Question: which shear strain between [110] and [001] brings the minimum optical phonon frequency of HfTi3 (P4/mmm) to 90.70 cm⁻¹, within 0.50 cm⁻¹? Method: PET-OMAD-S in UPET. No setting other than 0, +2.25, +4.5 and +6.75 % is open for a run.

At +4.5 %, the first result is 95.83 cm⁻¹. This is too high. One run does not show which way to go, so a second run is made at +2.25 %. It gives 99.55 cm⁻¹. By a straight line through the last two results, the target lies at about +7.6 %. +6.75 % is the nearest setting that can be used. It gives 90.38 cm⁻¹. This is within the tolerance of the target. The search ends.